The question is which of 13 crystals that contain aluminium has a longitudinal speed of sound of 6.908 km/s, within 0.200 km/s. The longitudinal speed of sound is calculated with r2SCAN+D3(BJ) in GPAW, one candidate at a time.

Previous calculations have already provided the volume per atom of all candidates, as shown here:

```
candidate	structure	volume per atom (Å³)
AlGaInP3	P3m1	21.9
AlGaSbAs	Pmm2	25.5
AlBP2	R3m	15.9
AlP	wurtzite	20.3
AlIn3As4	Pmm2	26.5
AlGa2P3	I-4m2	20.3
Al3BAs2P2	P3m1	19.3
AlGaInSb3	P3m1	30.5
AlAs	wurtzite	22.6
AlGa2Sb3	I-4m2	28.5
GaAlP2	P-4m2	20.3
AlGaInAs3	P3m1	24.3
AlIn3Sb4	Pmm2	33.0
```

A rule of thumb from earlier work on crystals that contain aluminium: where the volume per atom is larger, the longitudinal speed of sound is mostly lower. This guides the choice here. I started with AlGa2Sb3, which gives 4.477 km/s. The result is below the target, so I moved to a crystal with a smaller volume per atom, namely AlGaInP3 (21.9 Å³). That gives 6.148 km/s. A linear estimate from the last two results suggests a volume per atom of about 18.9 Å³. Among those left, Al3BAs2P2 is closest with 19.3 Å³. Its result is 7.095 km/s. So this crystal is the one, found after three runs.